## Al2SiO5 (Pnma): adjusting strain along [001] under uniaxial stress to reach a set minimum direct gap

Runs with PBE+D3 in SIESTA 5.4.2 search for the strain along [001] under uniaxial stress that brings the minimum direct gap of Al2SiO5 (Pnma) to 5.19 eV, within 0.01 eV. The crystal structures were relaxed beforehand with PBEsol. Runs are possible only at -1, 0, +1 and +2 %.

A first calculation at 0 % returns 5.25 eV.

Above target. A second run at +1 % is needed to see the direction, and it gives 5.19 eV. With 5.19 eV, the run at +1 % meets the target. This took two runs in all.